The task in this exercise is to find the thickness of a film with (001) faces that brings the electron affinity of AgBr (rock salt) to 4.529 eV, to within 0.004 eV, using PBE+D3(BJ) as implemented in GPAW 26.7.0. Calculations are available only at the following settings: 5.8, 8.8, 11.7 and 14.6 Å.

To start, we try 14.6 Å, which gives 4.538 eV. Our first choice was an extreme setting, and it produced a value that is too high. Only one side of the range is left to search. Running 8.8 Å gives 4.485 eV. The target lies between the results at 8.8 Å and 14.6 Å, so we try 11.7 Å, which lies between them. It gives 4.529 eV. This is within the tolerance, so the search ends.